## Adjusting pressure to reach a target basal-plane lattice thermal conductivity at 300 K for CdSe (wurtzite)

Goal: a basal-plane lattice thermal conductivity at 300 K of 3.7 W/(m K) for CdSe (wurtzite), within 0.2 W/(m K), by adjusting the pressure. All runs use PET-OMAD-S in UPET 0.3.1. The workflow only runs at a fixed set of settings, so I can choose among 0, 1, 2 and 3 GPa and no other values.

The first run, at 0 GPa, gives 7.2 W/(m K). Because the first run, at the end of the range, gave a value that was too high, I could only move in one direction. I chose 2 GPa and obtained 5.0 W/(m K). From the last two runs, a linear estimate gives roughly 3.2 GPa. I use 3 GPa, as close as the settings allow, and get 3.6 W/(m K). The search is complete after three runs, as the result falls within the tolerance.

The table below lists every run described above, in the order I made them.

| pressure (GPa) | basal-plane lattice thermal conductivity at 300 K (W/(m K)) |
|---|---|
| 0 | 7.2 |
| 2 | 5.0 |
| 3 | 3.6 |